Fermi velocity of CuAg (P3m1) as a function of biaxial strain in the (11-20) plane

Below, the biaxial strain in the (11-20) plane is varied for CuAg (P3m1) until its Fermi velocity lies within 0.007 ×10⁵ m/s of 11.080 ×10⁵ m/s. The calculations were done in GPAW with PBEsol. Results can be looked up for the settings -2.25, -1.5, -0.75 and 0 %, but not for any intermediate setting.

Starting at 0 %, we obtain 11.155 ×10⁵ m/s. The first run was made at an extreme setting, and the result was above the target. Only one side of the range is left to try. With -0.75 % the value is 11.130 ×10⁵ m/s. From a linear estimate based on the last two runs, the target should lie at about -2.25 %. Running at -2.25 %, the closest available setting, gives 11.013 ×10⁵ m/s. Drawing a straight line through the last two results, we expect the target at about -1.39 %. The run at -1.5 %, the nearest setting we can use, gives 11.081 ×10⁵ m/s. This meets the target within the tolerance. In total the search took four runs.